**A target minimum direct gap among crystals that contain cadmium**

The question here is which of 9 crystals that contain cadmium has a minimum direct gap of 1.50 eV, within 0.05 eV. The minimum direct gap is calculated for one candidate at a time with PBEsol in FLEUR MaX-R8.1. The structures used here were relaxed beforehand with r2SCAN, a separate method from the one used for the properties. The table below gives the mean atomic mass of each candidate, which is available before the search begins.

```
candidate   structure  mean atomic mass (u)
Mg2Zn3CdO6       Pmmm                 37.76
Y2CdS4         spinel                 59.78
ZnCd2Te3         P3m1                112.17
MgCdSeS          Pmm2                 61.94
Al2CdTe4          I-4                 96.68
CdF2           P3_121                 50.14
CdTiO3            R3c                 41.65
BaCdAsF        P4/nmm                 85.92
Cd4SeS3          P3m1                 78.10
```

For crystals that contain cadmium, a higher mean atomic mass has mostly been found together with a smaller minimum direct gap in earlier results. The search uses this to decide which candidate to calculate next.

1. Starting the search, CdTiO3 is calculated first and gives 2.48 eV.
2. This is too high, so the next candidate should have a higher mean atomic mass. The choice is Cd4SeS3, whose mean atomic mass is 78.10 u, and it gives 0.68 eV.
3. From the last two points, a linear estimate suggests a mean atomic mass of roughly 61.49 u. The candidate nearest to this is MgCdSeS, with 61.94 u, and its result is 1.52 eV.

Since the result lies within the tolerance around the target of 1.50 eV, this crystal is the one sought, and the search is complete.